### Finding the strain along [001] under uniaxial stress that gives Mo (bcc) the wanted uniaxial stress

The question is simple to state: what strain along [001] under uniaxial stress gives Mo (bcc) a uniaxial stress of 9.69 GPa, to within 1.00 GPa? Calculations with SG4 in VASP provide the answer. For this question, I am limited to -2.4, -1.2, +1.2 and +2.4 %.

I begin at -1.2 %, which gives -5.38 GPa.

My result is too low at this point. Since more stretching needs more tensile stress, the next setting should be +1.2 %. It gives 5.04 GPa.

A linear estimate based on the last two runs gives about +2.3 %. Since +2.4 % is the nearest setting available, I run it and find 9.52 GPa.

The result is close enough to the target, so I end the search after three runs.